Using r2SCAN in VASP, I searched for the strain along [11-20] under uniaxial stress at which TaCrMo2N4 (P-6m2) has a mean nearest-neighbour distance of 2.135 Å, within 0.001 Å. Calculations are possible at -2.25, -1.5, -0.75 and 0 % only, and at no other setting.

The first run, at −2.25 %, gives 2.123 Å.

So far the value is too low. Since stretching a crystal usually moves its atoms apart, I moved to −0.75 %, which gives 2.130 Å.

Drawing a straight line through the last two points puts the target at about +0.32 %. At 0 %, the closest available setting, the result is 2.134 Å.

I accepted this value, since it lies within the tolerance, and made no further runs.

All runs are collected in the following table in the order in which they were carried out.

<table>
<tr><th>strain (%)</th><th>mean nearest-neighbour distance (Å)</th></tr>
<tr><td>−2.25</td><td>2.123</td></tr>
<tr><td>−0.75</td><td>2.130</td></tr>
<tr><td>0</td><td>2.134</td></tr>
</table>